## Searching among crystals that contain palladium for a crystal with a given transverse speed of sound

Here I look among 12 crystals that contain palladium for one with a transverse speed of sound of 0.9 km/s within 0.1 km/s, calculating each candidate in turn with MACE-MPA-0 in MACE.

The table below shows the volume per atom for every candidate, taken from earlier calculations.

```
candidate	structure	volume per atom (Å³)
CoNi2PdGe4	Pm	14.257
Pd5Pt3Ge8	Pm	16.608
Pd2SiGe	Pmc2_1	15.522
NiPdSi2	Pmn2_1	13.482
Ti4Ni2PdPtSi4	Pm	14.120
K2Pd3Te4	Fddd	30.567
SrPd3Pt2	Cmmm	19.148
Co3Pd3Si2Ge	Pm	13.115
NiPd2PtGe4	Pm	15.871
Fe3Co4Pd5	Pmmm	13.375
Mn2Ni4PdPt	Pmmm	12.803
AuPdSn2	P-31m	22.215
```

I choose using a trend from earlier results for crystals that contain palladium: where the volume per atom is larger, the transverse speed of sound is mostly lower.

For SrPd3Pt2, my first candidate, I obtain 2.1 km/s.

Too high. I move to a larger volume per atom and choose K2Pd3Te4 (30.567 Å³), which gives 0.9 km/s.

With this I have found the crystal for the target of 0.9 km/s after two runs.